**Adjusting the thickness of a film with (11-20) faces to obtain a chosen band gap for Mg2ZnHgTe4 (R3m)**

At which thickness of a film with (11-20) faces does the band gap of Mg2ZnHgTe4 (R3m) come to 1.68 eV, within 0.04 eV? This is determined here by calculations with RPBE, carried out in SIESTA 5.4.2. The geometries of the crystals come from an earlier relaxation with PBE. Runs can be performed at 4.6, 6.9, 9.1 and 11.4 Å, and at no settings in between.

We start at 9.1 Å, where the calculation yields 1.88 eV.
To learn which way the value moves, a second run is made at 11.4 Å, since the result so far is too high. This run gives 1.69 eV.
That value is close enough to the target of 1.68 eV, and no further runs are needed.